Tuning the surface energy of GaN (rock salt): a search over thickness of a film with (110) faces

To find the thickness of a film with (110) faces giving GaN (rock salt) a surface energy of 1.930 J/m² (tolerance 0.003 J/m²), a series of PET-OMAD-S calculations was carried out in UPET. Runs can be carried out at 4.5, 7.5, 10.5 and 13.4 Å, and nowhere in between.

The initial calculation, at 4.5 Å, returns 2.083 J/m². With the first result too high at an end of the range, only one side of the settings was left to try. Setting 10.5 Å came next and yielded 1.932 J/m². As this is within the tolerance around the target, the search ends.